Using UPET 0.3.1 with PET-OMat-S, we search for the biaxial strain in the (001) plane at which the strain normal to the plane of Cr2WB3 (Amm2) equals 0.66 % within 0.10 %. The set of available settings is limited to -2, -1, +1 and +2 %.

At +2 %, the first calculation gives −1.35 %. Our value is too low. It is known that a crystal that is stretched in a plane usually gets thinner across it, so the search continues with +1 %. This gives −0.70 %. A linear estimate from the last two runs puts the target at about −1.1 %. The nearest setting we can use is −1 %, giving 0.72 %. This result is close enough to the target, so no further runs are needed.